**A target Debye temperature among crystals that contain selenium**

The aim is to find which of 15 crystals that contain selenium has a Debye temperature of 158 K, within 7 K. The Debye temperature is calculated for one candidate at a time with r2SCAN in the unnamed code.

For every candidate, the mean atomic mass is known beforehand, as shown below.

| candidate | mean atomic mass (u) |
|---|---|
| MgHgTeSe (P3m1) | 107.9 |
| Mg6Se5S (R3) | 47.7 |
| Ge3SnSe8 (C2) | 80.7 |
| ZnCd3SeS3 (Amm2) | 72.2 |
| SnSe (rock salt) | 98.8 |
| Nb5Se4 (I4/m) | 86.7 |
| InCuSeS (Cc) | 72.3 |
| Cd3HgTe2SeS (Cm) | 113.0 |
| MgGa2Se4 (I-4) | 68.5 |
| K3NaSe2O8 (P-3m1) | 30.4 |
| Sn3Se2S (Immm) | 91.0 |
| In2Au2SeS3 (C2) | 99.8 |
| LaSe (rock salt) | 108.9 |
| Pb4Te3Se (R3m) | 161.3 |
| In4GeSb2Se (I-42m) | 106.8 |

Earlier results for crystals that contain selenium show that those with a higher mean atomic mass mostly have a lower Debye temperature. This was used to guide the choice of the next candidate.

1. For the first candidate, MgGa2Se4, the result is 245 K.
2. Since the value is too high, the next candidate is Cd3HgTe2SeS, with a higher mean atomic mass of 113.0 u. Its result is 163 K.

This crystal is therefore the one the search was looking for.